Objective: identify which of 12 crystals that contain arsenic has a longitudinal speed of sound of 4.3 km/s, within 0.1 km/s. The longitudinal speed of sound is calculated for one candidate at a time with PET-OMat-S in UPET.

Known values of mean atomic mass for all candidates:

| candidate | mean atomic mass (u) |
|---|---|
| AlGaInAs3 (Cc) | 72.7 |
| Au2As3 (C2/m) | 123.7 |
| AlGaIn4As3P3 (Cm) | 72.8 |
| AlBSbAs (Pmm2) | 58.6 |
| AlIn5As3P3 (Cm) | 76.6 |
| AlGa2Sb2As (P3m1) | 80.8 |
| GaIn2AsP2 (Cm) | 72.7 |
| AlIn5As4P2 (Pmm2) | 80.2 |
| GaAlAs2 (P3m1) | 61.6 |
| FeNiAs4 (R-3m) | 69.0 |
| Ta2NbAsO10 (Cm) | 49.3 |
| Ga2In2SbAs3 (Pm) | 89.5 |

The choice is guided by earlier results for crystals that contain arsenic: in these, the longitudinal speed of sound is mostly lower where the mean atomic mass is higher.

1. The search begins with Ga2In2SbAs3, which gives 4.0 km/s.
2. The value is too low. AlIn5As4P2, with its lower mean atomic mass of 80.2 u, is calculated next and yields 4.4 km/s.

The search is complete: the crystal sought has been identified after two runs.